In this exercise, the formation energy of 15 crystals of space group P31c is calculated one at a time with PBE+U in VASP until one comes within 0.04 eV/atom of -1.47 eV/atom. Earlier calculations give the volume per atom of each candidate, listed in the table below.

```
candidate   volume per atom (Å³)
MnBi3O6                    15.77
RbFeSnO4                   20.13
Li2V3NiO8                  10.37
NaVPdF6                    13.33
Mg2V3O8                    11.06
VMn3Ag2O8                  12.14
V3Zn2O8                    11.15
Li2V3MnO8                  10.75
V3MnAg2O8                  13.18
Mn3Cu2BiO8                 12.39
Li2V3ZnO8                  10.55
FeBi3O6                    15.91
NiBi3O6                    16.35
CrAgPtF6                   14.01
RbVCuO4                    18.15
```

Earlier results for crystals of space group P31c show that those with a larger volume per atom mostly have a higher formation energy, and this guides the choice.

First, CrAgPtF6 is calculated, giving -1.89 eV/atom.

With the value below the target, FeBi3O6 is chosen for its larger volume per atom of 15.91 Å³. It yields -1.46 eV/atom.

The search among the candidates therefore ends with this crystal, whose result lies within the tolerance.